Here we search among 10 crystals of space group Pbcn for one with a mean nearest-neighbour distance of 2.0817 Å, within 0.0300 Å. Each candidate is calculated in turn with MACE-MPA-0 in MACE.

The table below lists the known mean atomic mass of each candidate.

| candidate | mean atomic mass (u) |
|---|---|
| Nb2C | 65.9 |
| TiS2 | 37.3 |
| GeSe2 | 76.9 |
| La2O3 | 65.2 |
| Y2S3 | 54.8 |
| ZnTe2O5 | 50.1 |
| Y2O3 | 45.2 |
| VS2 | 38.4 |
| PbSe2 | 121.7 |
| Al2O3 | 20.4 |

Within crystals of space group Pbcn, earlier results show the mean atomic masses and mean nearest-neighbour distances mostly rising together, with a higher mean atomic mass usually meaning a larger mean nearest-neighbour distance. This is what guides our choice.

Y2S3 goes first, with a mean nearest-neighbour distance of 2.7125 Å. That is too high, so next comes a crystal with a lower mean atomic mass: Al2O3, whose mean atomic mass is 20.4 u. It gives 1.8736 Å. Going by a linear estimate through the last two results, the target lies at a mean atomic mass near 28.9 u. Among the remaining crystals, TiS2 is closest with 37.3 u, and it gives 2.3266 Å. The results so far and the rule that guided the search indicate that the crystal we are after should have a mean atomic mass between 20.4 u and 37.3 u. None of the untried candidates falls in that range, so the search ends here without a match. The closest result was that of Al2O3, at 1.8736 Å.